Tuning the mean nearest-neighbour distance of ZrHf2NbO8 (P-4m2) by strain along [110] under uniaxial stress

At which strain along [110] under uniaxial stress does the mean nearest-neighbour distance of ZrHf2NbO8 (P-4m2) reach 2.0576 Å, within 0.0005 Å? Calculations with r2SCAN in VASP answer this. Values are available at -1.5, -0.75, 0, +0.75 and +1.5 %. Other settings have no entries.

At 0 %, the first run gives 2.0525 Å.
The current value is too low. The next setting is +1.5 %, because stretching a crystal usually moves its atoms apart. The result is 2.0573 Å.
The target is met within the tolerance. The search ends after two runs.